For SiO2 (rutile), we look for the biaxial strain in the (001) plane at which the maximum zone-centre phonon frequency without LO shift comes to 935.8 cm⁻¹, allowing a deviation of 4.0 cm⁻¹. Each run uses PBE in Quantum ESPRESSO. Calculations are available only at the following settings: -1.5, 0, +1.5 and +3 %.

We begin at 0 % and obtain 905.1 cm⁻¹.

The value is too low, but one result does not show the direction. A second run at +3 % gives 857.1 cm⁻¹.

Fitting a straight line to the last two results puts the target at roughly −1.9 %. Running at −1.5 %, the nearest setting, gives 935.2 cm⁻¹.

Here the result meets the target within the tolerance, and the search is complete after three runs.